Progress on screening crystals of four elements by mean nearest-neighbour distance

This search goes through 15 crystals of four elements looking for a mean nearest-neighbour distance of 1.94 Å, within 0.03 Å. We run r2SCAN+rVV10 in the unnamed plane-wave code on one candidate at a time.

Here is the mean atomic mass of each candidate, which we already know:

```
candidate    structure  mean atomic mass (u)
Ni2Pt2SiGe          Cm                101.38
YBi3Se2O4         Amm2                 93.78
HfNbV2N4          P3m1                 53.66
SiGeN2O             Cm                 28.95
HfTiGe2O8         Immm                 41.63
Ba2HfTiO6       P4/mmm                 59.70
GaIn5As2P4          P1                 76.46
LiBiBr2Cl2        Cmmm                 74.44
AlGaBi2O6           R3                 61.07
InGe2BiS5         P3m1                 69.93
Na2Li4MnCl8     I4/mmm                 27.49
AlGa2In2P5       I-4m2                 55.09
LaGa2BiO6        I-42m                 58.33
SrPdS2O           Cmcm                 54.83
TiZn4SiO8        F-43m                 33.25
```

In earlier results for crystals of four elements, those with a higher mean atomic mass have tended to show a larger mean nearest-neighbour distance, and we use that to choose the next candidate.

Starting with GaIn5As2P4, we get a mean nearest-neighbour distance of 2.49 Å.

To bring the value down to the target, we chose a crystal with a lower mean atomic mass, namely TiZn4SiO8 at 33.25 u. The result is 1.83 Å.

From the last two points, a straight line suggests a mean atomic mass of about 40.45 u. We picked HfTiGe2O8, the closest remaining candidate at 41.63 u, and got 1.92 Å.

With that, we have found the crystal we wanted, and no further candidates need checking.